In this example we search for a value of the biaxial strain in the (10-10) plane. At that value, the minimum direct gap of Zn2Al2O5 (P6_3/mmc) should be 2.143 eV, give or take 0.008 eV. We use PBEsol in VASP for every run. Keep in mind that only a few settings are available. They are -3, -2, -1 and 0 %.

First we try 0 %. We obtain 2.047 eV. A result that is too low at the outermost setting leaves only one direction open. The subsequent run therefore used -1 %, for which the value was 2.088 eV. A linear estimate from the last two runs points to about -2.3 %. We cannot use that exact value. The closest setting is -2 %, and it gives 2.126 eV. We moved in the right direction, but not far enough. The next run is further on, at -3 %. It gives 2.164 eV. Between -3 % and -2 % there are no more settings to try. The target of 2.143 eV sits between their two results. Both results fall outside the tolerance. We report -2 % as the closest, with 2.126 eV. A straight line through both results meets the target near -2.4 %.